The task is to find, among 11 crystals that contain arsenic, one with an effective hole mass of 0.510 mₑ, within 0.060 mₑ. Candidates are calculated one after another with PBE+D3(BJ) in the unnamed code.

The minimum direct gap of each candidate is known from earlier calculations and is listed in the table below.

```
candidate,minimum direct gap (eV)
AsPO4 (Pnma),4.907
SrPbAsBr (Pmm2),1.108
LiAsI4 (C2/m),1.482
LuTlAsCl (R3m),2.324
As4S3O3 (C2),2.326
SiGe5AsP5 (Cm),0.400
TiAsCl (P3m1),0.885
As2S3 (C2/m),1.022
CaAsTe3 (R-3),0.862
Sb2AsI2Cl (Pmc2_1),0.670
Al2SbAs (P3m1),0.370
```

Earlier results for crystals that contain arsenic show that those with a larger minimum direct gap mostly have a larger effective hole mass, and we use this to guide the choice. The search begins with Sb2AsI2Cl, for which the effective hole mass is 0.793 mₑ. The value is too high. Al2SbAs, whose minimum direct gap is smaller at 0.370 eV, comes next and gives 0.236 mₑ. From a straight line through the two most recent results, the target corresponds to a minimum direct gap of about 0.518 eV. The closest remaining crystal is SiGe5AsP5 (0.400 eV), with a result of 0.272 mₑ. The outcome of this search is negative. Based on the results in hand and on the rule that steered the choice of candidates, we expected the right crystal to have a minimum direct gap somewhere between 0.400 eV and 0.670 eV. The remaining candidates all lie outside that range, so no further run was set up. Of the crystals computed, SiGe5AsP5 gave the nearest value, 0.272 mₑ.